### Tuning the volume per atom of MnFe2Ni9 (Cmmm) by biaxial strain in the (001) plane

At which biaxial strain in the (001) plane does the volume per atom of MnFe2Ni9 (Cmmm) reach 11.402 Å³, within 0.010 Å³? We answer this with MACE-MPA-0 calculations in MACE 0.3.16. The choice of settings is limited to -0.8, 0, +0.8 and +1.6 %.

Starting at 0 % gives 11.250 Å³. It is known that stretching a crystal usually gives it more volume. The value so far is too low, so the next run uses +0.8 %, with a result of 11.331 Å³.

A straight line through the last two points hits the target at about +1.50 %. At +1.6 %, the closest available, we obtain 11.408 Å³. The deviation from the target of 11.402 Å³ is within the tolerance, so no further runs are needed.

The table below lists all runs described above, in the order in which they were made.

| strain (%) | volume per atom (Å³) |
|---|---|
| 0 | 11.250 |
| 0.8 | 11.331 |
| 1.6 | 11.408 |